### A target band gap among crystals of space group Cc

This search goes through 12 crystals of space group Cc to find a band gap of 3.14 eV, within 0.10 eV. One candidate is calculated at a time, using PBE0@PBE in GPAW. The crystal structures were relaxed beforehand with PBE.

The mean atomic mass is already known for every candidate:

| candidate | mean atomic mass (u) |
|---|---|
| SnO2 | 50 |
| SiCO4 | 17 |
| NaHgAsS3 | 66 |
| Si2GeN4 | 26 |
| SiGeSnS6 | 46 |
| Ge2CSO | 41 |
| AlGa2N3 | 35 |
| SiGeO4 | 27 |
| HfSi2N4 | 42 |
| B3SbAs2 | 51 |
| MgZn3O4 | 36 |
| SiGeN2O | 29 |

In crystals of space group Cc, as earlier results show, the band gap mostly falls as the mean atomic mass rises: a higher mean atomic mass goes with a smaller band gap. This guides the search.

First comes SiGeN2O, with a band gap of 5.96 eV. The result is above the target. A crystal with a higher mean atomic mass is next, SnO2 at 50 u, and it gives 4.51 eV. Since the value is too high, NaHgAsS3 is chosen next for its higher mean atomic mass, 66 u. It gives 3.10 eV. This crystal is the one that was looked for, and the search ends after three runs.